For Al2CdS4 (I-4), we searched for the biaxial strain in the (110) plane that brings the minimum direct gap to 3.412 eV, allowing a deviation of 0.002 eV, using SCAN as implemented in VASP. The crystal structures had been relaxed with r2SCAN before these calculations. Runs are available at -1.2, 0, +1.2 and +2.4 % and at no other settings.

A first run at +1.2 % returns 3.347 eV. The value lies below the target. With only one point we cannot tell the direction, so we tried 0 % next and obtained 3.412 eV. This meets the target of 3.412 eV within the tolerance, which concludes the search.